## Searching films with (100) faces for a chosen ionisation energy

Using LDA in VASP, we calculate the ionisation energy of 9 films with (100) faces one at a time until one reaches 5.389 eV, within 0.060 eV. The structures come from an earlier relaxation with HSE06. Earlier calculations give the band gap of each candidate:

| candidate | crystal structure | film | band gap (eV) |
|---|---|---|---|
| SrAlGaSe4(100) | P4/nbm | 11.5 Å | 2.0 |
| Sr2ZnCu2S2O2(100) | I4/mmm | 7.9 Å | 0.6 |
| Al2AsP(100) | Pmn2_1 | 3.9 Å | 2.0 |
| Cu2SiS3(100) | Cmc2_1 | 16.2 Å | 1.6 |
| Zn2GaNO2(100) | Cmc2_1 | 4.8 Å | 1.6 |
| Zn3Hg2Se5(100) | Imm2 | 4.1 Å | 1.7 |
| Ag2SnSeS2(100) | Cmc2_1 | 18.3 Å | 0.5 |
| HfO2(100) | P2_1/c | 15.1 Å | 3.6 |
| SrS3(100) | Aea2 | 13.5 Å | 1.0 |

Among films with (100) faces, a larger band gap mostly goes with a higher ionisation energy, according to earlier results. This guides our next pick. For Al2AsP(100), our first candidate, the ionisation energy is 6.003 eV. That is too high, so we turn to a crystal with a smaller band gap: Cu2SiS3(100), with 1.6 eV. It gives 5.360 eV. This is the crystal we are looking for, so the search stops here.